### Matching a target elastic constant C12 within crystals that contain hafnium

The question is which of 14 crystals that contain hafnium has an elastic constant C12 of 202.09 GPa, within 8.00 GPa. The elastic constant C12 is calculated with SevenNet-l3i5 in SevenNet 0.13.0, one candidate at a time. Values of the volume per atom from earlier calculations are available for all candidates and are shown below.

\begin{tabular}{lr}
\hline
candidate & volume per atom (Å³) \\
\hline
HfWN2 (P-6m2) & 11.3 \\
HfNbCrN3 (P3m1) & 10.5 \\
Hf2NbO6 (P-3m1) & 10.8 \\
MgHfZn3O6 (R3m) & 12.3 \\
BaSrHfTiO6 (F-43m) & 13.6 \\
HfGeO4 (F-43m) & 25.6 \\
ZrHfWN3 (P3m1) & 11.5 \\
HfCoAs (half-Heusler) & 17.7 \\
BaHf2PbO6 (P4/mmm) & 14.6 \\
HfTiCN (P4/mmm) & 11.2 \\
Hf2V2SiGe (P4mm) & 16.3 \\
HfTi3VN5 (R3m) & 9.8 \\
Hf2Ti6C5 (R-3m) & 13.1 \\
Zr2HfCN2 (I4/mmm) & 12.4 \\
\hline
\end{tabular}

The choice is guided by earlier results for crystals that contain hafnium, in which the elastic constant C12 mostly falls as the volume per atom rises.

The search opens with ZrHfWN3, for which the result is 276.22 GPa. As the result is too high, the search moves to a larger volume per atom and takes Hf2V2SiGe (16.3 Å³), which comes out at 166.16 GPa. The last two results, taken on a straight line, point to a volume per atom of about 14.7 Å³, so BaHf2PbO6 is chosen, whose volume per atom of 14.6 Å³ is closest among those left. It gives 88.05 GPa. The result for BaHf2PbO6 moved away from the target, against the rule of thumb, so the volume per atom is clearly not all that counts. The search continues nonetheless. Since the result lies below the target, the next candidate should have a smaller volume per atom. The crystal Zr2HfCN2, with 12.4 Å³, gives 203.79 GPa. With this the result falls inside the tolerance, which identifies the crystal that was looked for.